The study seeks the biaxial strain in the (001) plane at which Cd2TeSe (Cm) has a volume per atom of 31.9 Å³, within 0.1 Å³. We run PET-OMAD-S in UPET to find it. Runs are available at -2, -1, 0, +1 and +2 % and at no other setting.

We start at -1 % and obtain 30.7 Å³. It is known that stretching a crystal usually gives it more volume. As the present result is too low, the search continues with +1 % and finds 31.4 Å³. The linear estimate from the last two runs points to about +2.4 %, so we run at +2 %, the closest available setting. It yields 31.8 Å³. That meets the target of 31.9 Å³ within the tolerance, and the search stops after three runs.

The next table gives each run from the description above in its original order.

```
strain (%)	volume per atom (Å³)
-1	30.7
1	31.4
2	31.8
```